# A screen of crystals that contain aluminium for a target band gap

Our target is a band gap of 2.47 eV, within 0.10 eV, among 14 crystals that contain aluminium. Candidates are calculated one at a time with BLYP in SIESTA. Before the calculations reported here, each structure was relaxed with r2SCAN. Below, the candidates are listed together with their known mean atomic mass.

| candidate | mean atomic mass (u) |
|---|---|
| YAl5N6 (P4/mmm) | 25.65 |
| Al6CuPt (P4/mmm) | 52.56 |
| Sc3Al3Ga5BN12 (P31m) | 30.97 |
| Al7CuRu8 (I4/mmm) | 66.31 |
| LaAlO3 (cubic perovskite) | 42.78 |
| Sc3Al2GaN6 (Cm) | 28.55 |
| Ba2TaAlO6 (Fm-3m) | 57.86 |
| Sc3Al3GaIn4BN12 (P3) | 38.49 |
| AlCu7 (P-6m2) | 58.98 |
| Sc4Al3N7 (R-3m) | 25.63 |
| TiAlRh2 (P4/mmm) | 70.17 |
| AlN (zinc blende) | 20.49 |
| Al5Cu4Au (Cm) | 58.61 |
| LaAlO3 (R-3c) | 42.78 |

Earlier work on crystals that contain aluminium shows that their mean atomic mass and band gap mostly move in opposite directions: a higher mean atomic mass tends to mean a smaller band gap. This informs our choice.

First in line is Al6CuPt. Its band gap is 0.00 eV. Since the value is too low, the next candidate should have a lower mean atomic mass. We chose Sc3Al2GaN6, with 28.55 u, and found 2.38 eV. This is within the tolerance of the target value, so this crystal is the one we were looking for, found after two runs.